Which of 10 crystals that contain iridium has a mean nearest-neighbour distance of 2.7246 Å, within 0.0100 Å? The mean nearest-neighbour distance is calculated with PBEsol in GPAW, one candidate at a time.

For every candidate, the mean atomic mass is known in advance, as the table shows.

\begin{tabular}{lrr}
\hline
candidate & structure & mean atomic mass (u) \\
\hline
Ir4Si3Ge & Pm & 115.7 \\
YIr2Si2 & I4/mmm & 105.9 \\
IrGe & Pnma & 132.4 \\
Ti6AuIr & Pm-3 & 84.5 \\
Pt3IrSi4 & Pm & 111.2 \\
NbIr2RuO8 & Cmm2 & 58.9 \\
PdIr & P-3m1 & 149.3 \\
VIrSi2 & Pmc2\_1 & 74.8 \\
LuYIr6B4 & P6/mmm & 121.7 \\
YIr & CsCl type & 140.6 \\
\hline
\end{tabular}

For crystals that contain iridium, earlier data suggest the mean atomic mass and the mean nearest-neighbour distance mostly rise together: a higher mean atomic mass usually means a larger mean nearest-neighbour distance. This steers the search.

The search opens with VIrSi2, and the result is 2.3487 Å.

Too low, so the next pick has a higher mean atomic mass. That is YIr, at 140.6 u, and it comes out at 2.9289 Å.

A linear estimate from the last two results points to a mean atomic mass of about 117.4 u. The closest remaining candidate is Ir4Si3Ge (115.7 u), which gives 2.4266 Å.

Using a linear estimate, a mean atomic mass of about 130.5 u should hit the target. The best match left is IrGe, with 132.4 u, and its result is 2.4811 Å.

The search ends without a match. Based on the results so far and the rule guiding the search, the wanted crystal should have a mean atomic mass between 132.4 u and 140.6 u, but none of the untried candidates falls in that range. The closest result was YIr's, at 2.9289 Å. This took four runs in total.